## Finding the right biaxial strain in the (010) plane for a chosen volume per atom in TaNO (P2_1/c)

At which biaxial strain in the (010) plane does the volume per atom of TaNO (P2_1/c) reach 10.576 Å³, to within 0.020 Å³? Calculations with LDA in VASP can answer that. Runs are possible at -0.8, 0, +0.8 and +1.6 %, and at no other settings.

The first run, at +0.8 %, gives 10.536 Å³. The result so far is too low, and physics points the way: stretching a crystal usually gives it more volume. Moving accordingly to +1.6 % gives 10.643 Å³. No available setting hits the target. Between the neighbouring settings +0.8 % and +1.6 %, the results bracket 10.576 Å³ without either being close enough. Of the pair, +0.8 % comes nearest, at 10.536 Å³. Drawing a straight line between the two results suggests the target would be met at about +1.10 %.